The question was at which share of Al replaced by Ga the formation energy of Al2AsP (Pmc2_1) reached −0.4074 eV/atom, within 0.0090 eV/atom. It was answered with LDA calculations in GPAW. Runs were available for 0, 25, 50, 75 and 100 %, and only for these.

The run at 100 % came first and yielded −0.3378 eV/atom.
Next came 50 %, which gave −0.4310 eV/atom. It was chosen because the first run, made at an extreme setting, had given a value that was too high, leaving settings on one side only.
The runs at 50 % and 100 % fell on opposite sides of the target. A run at 75 %, in between, gave −0.3840 eV/atom.
For the target of −0.4074 eV/atom, the search stopped at the neighbouring settings 50 % and 75 %, whose results lay on opposite sides of it and outside the tolerance. Of these, 75 % came closer, with −0.3840 eV/atom. A straight-line estimate between the two gave about 63 %.